**Screening germanium vacancies for a target defect formation energy**

Among 12 germanium vacancies, one with a defect formation energy of 2.480 eV within 0.400 eV is sought. SevenNet-0 calculations in SevenNet 0.13.0, one candidate at a time. Below are the maximum shifts of a host atom of all candidates, as calculated earlier.

```
candidate,crystal structure,defect,max. shift of a host atom (Å)
SiGe5Sn2,P3m1,"Ge vacancy (site 1 of 5), −2.4% biaxial strain in the (0001) plane, cell of 31 atoms",2.065
Si7Ge,P-43m,"Ge vacancy, cell of 31 atoms",0.238
Si4Ge4SnC,Cm,"Ge vacancy (site 4 of 4), cell of 29 atoms",0.972
MoSiGe,I4mm,"Ge vacancy, cell of 26 atoms",0.218
MgGeO3,R32,"Ge vacancy, cell of 39 atoms",0.263
SiGeO4,Cmmm,"Ge vacancy, +1.6% biaxial strain in the (001) plane, cell of 23 atoms",0.158
Sr2Ni2SiGe,Pmm2,"Ge vacancy, cell of 23 atoms",0.266
Si3Ge3SnC,R3m,"Ge vacancy, cell of 31 atoms",0.862
Mg2Ge,antifluorite,"Ge vacancy, cell of 23 atoms",0.047
ZrHfGe2O8,I-4,"Ge vacancy (site 2 of 2), cell of 23 atoms",0.210
SiGe,R-3m,"Ge vacancy, cell of 51 atoms",0.315
Si2GeO6,C2,"Ge vacancy, cell of 35 atoms",0.213
```

Previous results for germanium vacancies mostly pair a larger maximum shift of a host atom with a lower defect formation energy, and candidates are chosen accordingly. The first candidate, the Ge vacancy in Si2GeO6, gives 12.512 eV. The result is too high, which points to a larger maximum shift of a host atom. The next candidate is therefore the Ge vacancy in Si4Ge4SnC, with a maximum shift of a host atom of 0.972 Å, and it gives 1.281 eV. By a straight line through the last two results, the target lies near a maximum shift of a host atom of 0.891 Å. The Ge vacancy in Si3Ge3SnC, at 0.862 Å, comes nearest and gives 0.733 eV. The result for the Ge vacancy in Si3Ge3SnC runs against the rule of thumb, showing that more than maximum shift of a host atom matters. The search continues. Since the target is undershot, the next candidate is the Ge vacancy in SiGe, whose maximum shift of a host atom is smaller at 0.315 Å, and it returns 2.203 eV. Close enough to 2.480 eV, so this is the crystal sought.